Searching crystals of three elements for a chosen minimum direct gap

Which of 11 crystals of three elements has a minimum direct gap of 4.751 eV, within 0.300 eV? We calculate the minimum direct gap with mBJ in VASP 6.6.1, one candidate at a time. Note the two steps: the structures were relaxed with PBEsol, and the properties were calculated afterwards with a different method. For every candidate, the mean atomic mass is already known. It is given in the following table.

```
candidate  structure  mean atomic mass (u)
NaSbO3           R-3                  38.5
LiLuO2          R-3m                  53.5
AgSbS2           R-3                  73.4
Hf5SiN8         R-3m                  73.8
Cs2SnF6        P-3m1                  55.4
GaAl3N4         P3m1                  25.8
AlHO2           Pnnm                  15.0
GaInN2         P-4m2                  53.1
SiGeO4        P2_1/c                  27.5
AlBi3O6         Imm2                  75.0
Sr2TiO4       I4/mmm                  41.0
```

The choice of candidate is guided by earlier results for crystals of three elements, in which a higher mean atomic mass mostly came with a smaller minimum direct gap. A first calculation for Hf5SiN8 gives 2.380 eV. Since the result is below the target, we look for a lower mean atomic mass. GaInN2, at 53.1 u, gives 1.414 eV. Here the rule of thumb fails: the result for GaInN2 lies further from the target. Other things besides the mean atomic mass matter, and we go on. Since the result is below the target, we look for a lower mean atomic mass. SiGeO4, at 27.5 u, gives 4.706 eV. This crystal is the one we were looking for, so the search ends after three runs.